## Finding the biaxial strain in the (001) plane that gives RuO2 (rutile) a chosen in-plane stress

Our question: at what biaxial strain in the (001) plane does the in-plane stress of RuO2 (rutile) reach −6.0 GPa, within 1.0 GPa? We answer it with PBEsol calculations in VASP 6.6.1. The available settings are -2.4, -1.2, +1.2 and +2.4 %. No values in between can be computed here.

First try: −2.4 %. This gives −11.4 GPa.

We are too low at the moment. Recall that more stretching needs more tensile stress. This points us to +1.2 %, which gives 4.8 GPa.

Draw a straight line through the last two runs. It reaches the target at about −1.2 %. The nearest available setting is −1.2 %. It gives −5.4 GPa.

That meets the tolerance. No further runs are needed.